At which biaxial strain in the (001) plane does the mean nearest-neighbour distance of Ni7Pd (Pmmm) hit 2.4391 Å, within 0.0010 Å? We find out by running SevenNet-0 calculations in SevenNet 0.13.0. The choice is restricted to the settings we can actually run, which are -0.75, 0, +0.75 and +1.5 %.

Our first run is at 0 %. It comes out at 2.4580 Å. That is too high, and one run does not show which way to move, so the second run goes at +0.75 %. It gives 2.4482 Å. The straight line through the two most recent runs hits the target around +1.45 %. At +1.5 %, the nearest available setting, we get 2.4395 Å. That is inside the tolerance, so the search stops here after three runs.

All of the runs mentioned so far are summarised below, in the sequence in which they were made.

```
strain (%)	mean nearest-neighbour distance (Å)
0	2.4580
0.75	2.4482
1.5	2.4395
```